This part records a search among 13 crystals of space group Cm for a minimum optical phonon frequency of 42 cm⁻¹, within 2 cm⁻¹. Each candidate was calculated on its own with r2SCAN in VASP. The table below lists the mean nearest-neighbour distance of each candidate, taken from earlier calculations.

| candidate | mean nearest-neighbour distance (Å) |
|---|---|
| Al4Sb2AsP | 2.4750 |
| In4As3P | 2.5997 |
| Al2InAsP2 | 2.4080 |
| Ag2HgSiTe3S | 2.4603 |
| AlGaIn2Sb3As | 2.6079 |
| Ga4As3P | 2.4096 |
| Al3SbAsP | 2.4434 |
| HgCdSe2 | 2.6642 |
| Ga3SbAsP | 2.4288 |
| Al2InSbP2 | 2.4447 |
| Al4As3P | 2.4164 |
| Al2InBiP2 | 2.4566 |
| Cu2HgSiTe3S | 2.4159 |

Earlier results show that, among crystals of space group Cm, a larger mean nearest-neighbour distance mostly goes with a lower minimum optical phonon frequency. This guided which candidate I tried next.

First I calculated Al2InBiP2 and got 58 cm⁻¹. The result was above the target, so the next run was Al4Sb2AsP, with its larger mean nearest-neighbour distance of 2.4750 Å. It gave 63 cm⁻¹. Against the rule of thumb, Al4Sb2AsP took the value further from the target. The mean nearest-neighbour distance evidently does not decide everything, but I continued the search. Since the result was too high, the next candidate needed a larger mean nearest-neighbour distance. I chose AlGaIn2Sb3As, with 2.6079 Å, and got 41 cm⁻¹. This crystal is the one I was looking for, so the search ends here.